### Locating a wanted volume per atom among crystals of four elements

One candidate at a time, calculations with r2SCAN+rVV10+SOC in the unnamed code determine the volume per atom until one of 10 crystals of four elements gives 22.15 Å³ within 0.60 Å³. For every candidate, the mean atomic mass is already known and appears in the table.

```
candidate            mean atomic mass (u)
PbSb2Te2S2 (R-3m)                     110
YSc2Al2N5 (Imm2)                       30
CaCdPF (P4/nmm)                        51
InGe2BiS5 (P3m1)                       70
Zr10CuAuSn6 (P-31m)                   105
InSbTe2S (R3m)                        105
InBiTe2Se (R3m)                       132
LiMg2GaS4 (I-42m)                      32
GaCuTeS (Cc)                           73
TaNbAl10Pt4 (Cmmm)                     83
```

Earlier results for crystals of four elements show that those with a higher mean atomic mass mostly have a larger volume per atom. This guides the choice of candidates. Starting with InSbTe2S, the search obtains 29.23 Å³. The result exceeds the target. The search moves to a lower mean atomic mass and takes InGe2BiS5 (70 u), which gives 22.40 Å³. The search ends here, after two runs, with this crystal as the answer.